Determination of the pressure required for a target lattice parameter c in TiPbSO2 (P4/mmm)

For TiPbSO2 (P4/mmm), the pressure required to bring the lattice parameter c to 4.886 Å, within 0.008 Å, was established by a series of PET-OMat-S calculations with UPET 0.3.1. The available settings are restricted to 0, 2.5, 5 and 7.5 GPa.

The search was started at 0 GPa, where 5.008 Å was found.

The value obtained so far was too high. Since pressure usually shortens the lattice parameters, the search moved to 2.5 GPa, which gave 4.944 Å.

A linear estimate from the previous two runs suggests 4.8 GPa. Accordingly, 5 GPa was chosen as the nearest available setting, yielding 4.888 Å.

Agreement within the tolerance was thereby reached after three runs, and the search was ended.